## Searching crystals of space group Pna2_1 for a given minimum direct gap

The minimum direct gap is to be 1.6 eV, within 0.1 eV, for one of 8 crystals of space group Pna2_1. Candidates are calculated singly with PBEsol, using Quantum ESPRESSO 7.5. Structural relaxation had been carried out beforehand with PBE.

The table gives the known mean atomic mass of each candidate.

```
candidate	mean atomic mass (u)
ZnSiN2	30
ZnGeN2	42
MgGeN2	31
InAlN2	42
MgSiAs2	51
BeSiN2	16
SiO2	20
RbAlO2	36
```

Among crystals of space group Pna2_1, a higher mean atomic mass has mostly gone with a smaller minimum direct gap in earlier results, and we use this to choose.

1. Starting with MgSiAs2, the calculated minimum direct gap is 1.4 eV.
2. Below target, so the next candidate has a lower mean atomic mass. This is ZnGeN2, at 42 u, giving 1.6 eV.

Result: ZnGeN2 gives 1.6 eV, which meets the target. Two runs were needed in all.